Finding the biaxial strain in the (111) plane at which CdS (zinc blende) reaches a target maximum zone-centre phonon frequency without LO shift

We sought the biaxial strain in the (111) plane at which the maximum zone-centre phonon frequency without LO shift of CdS (zinc blende) reaches 213.30 cm⁻¹, within 0.40 cm⁻¹, using PBE calculations in the unnamed code. Within this study, runs can be made at -0.75, 0, +0.75 and +1.5 % and at no other setting.

Starting from 0 %, we obtain 215.96 cm⁻¹. Being too high, the result alone does not indicate the way to go, so we tried -0.75 % next and obtained 219.73 cm⁻¹.

At +0.75 %, the setting closest to the linear estimate of +0.53 %, the result is 213.24 cm⁻¹. No further settings were tried, as this value falls within the tolerance. The search thus required three runs.